Search over pressure for a target minimum direct gap of K2S (antifluorite)

The question addressed is at which pressure the minimum direct gap of K2S (antifluorite) reaches 4.852 eV, within 0.040 eV. This is answered by G0W0@PBE calculations in ABINIT 10.8.3. Relaxation of the crystal structures was carried out earlier with PBEsol. Only the settings 0, 1.5, 3 and 6 GPa are available for the runs.

A first run was made at 0 GPa, giving 4.427 eV.

The first run used an extreme setting and gave too low a value. The search can therefore proceed in one direction only, and 1.5 GPa is selected next. The result is 4.672 eV.

Drawing a straight line through the last two results gives about 2.6 GPa for the target. At 3 GPa, the nearest setting available, 4.875 eV was found.

This agrees with the target of 4.852 eV within the tolerance. The search is therefore completed, after three runs.